### Tuning the density of Y6ScInN8 (C2/m) by biaxial strain in the (001) plane

The aim was to find the biaxial strain in the (001) plane that brings the density of Y6ScInN8 (C2/m) to 5.80 g/cm³, within 0.01 g/cm³. I calculated it with SevenNet-0 in SevenNet 0.13.0. My runs can be set up at -1, 0, +1 and +2 % and nowhere else.

A first calculation at +2 % gives 5.72 g/cm³. The current value is too low. From physics, stretching a crystal usually lowers its density. The next setting is therefore 0 %, and there the value is 5.87 g/cm³.

Taking the last two runs and joining them by a straight line gives about +0.9 % for the target. Running +1 %, the closest available, gives 5.80 g/cm³. That result lies close enough to the target of 5.80 g/cm³, and the search stops after three runs.